The share of S replaced by Se is to be found at which La2S2O (Pnma) has a lattice parameter b of 4.1336 Å, within 0.0040 Å. Calculations are done with SevenNet-l3i5 in SevenNet 0.13.0. Runs are restricted to the settings 0, 12.5, 50, 75 and 100 %.

First, 75 % is tried, giving 4.1448 Å.

The result exceeds the target. To learn the direction, a second run is made at 50 %. It gives 4.1349 Å.

The target of 4.1336 Å is met within the tolerance. The search is complete after two runs.